The aim of this numerical experiment is to find the biaxial strain in the (111) plane at which the density of SrGeO3 (cubic perovskite) reaches 6.50 g/cm³, within 0.02 g/cm³, using r2SCAN calculations in GPAW 26.7.0. The setup permits computations at -3.6, -2.4, -1.2 and 0 %, and no further settings are included in the series.

A first calculation at 0 % gives a value of 6.26 g/cm³.

As the current result is too low and stretching a crystal usually lowers its density, the search continues on the side this indicates, with -1.2 %. That run gives 6.38 g/cm³.

From a straight line through the last two points, the target should lie at about -2.4 %. The closest setting that can be used is -2.4 %, which yields 6.50 g/cm³.

The target of 6.50 g/cm³ is thus met within the tolerance, which concludes the search.